To find which of 10 crystals of 5 elements reaches a band gap of 0.645 eV within 0.090 eV, calculations with LDA in GPAW 26.7.0 are made candidate by candidate. Before these calculations, the structures were relaxed with another method, r2SCAN.

For every candidate the mean atomic mass is already known, as listed below.

```
candidate	mean atomic mass (u)
AlInHgTe2S2 (C2)	94.53
GaCuHg2Se3S (Cc)	100.43
Cs2AgAuBr5Cl (Fmm2)	100.56
ZnCdSiGeO6 (Pc)	37.45
CdHg2TeSeS (Imm2)	125.37
ZrHfTi2Si6Ge2 (C2)	56.60
Ni6IrRuSi6Ge2 (R3)	59.95
ScAlGaIn3N6 (Cm)	47.51
KBaZrNbO6 (F-43m)	45.66
KSrZrNbO6 (F-43m)	40.68
```

The choice is guided by earlier results for crystals of 5 elements: in these, a higher mean atomic mass mostly comes with a smaller band gap. The first candidate is GaCuHg2Se3S, and its band gap comes out as 0.000 eV. Since the result is too low, the next candidate has a lower mean atomic mass. This is AlInHgTe2S2, at 94.53 u, and it gives 0.673 eV. Since this is within the tolerance of the target value, this crystal is the one that was looked for, found after two runs.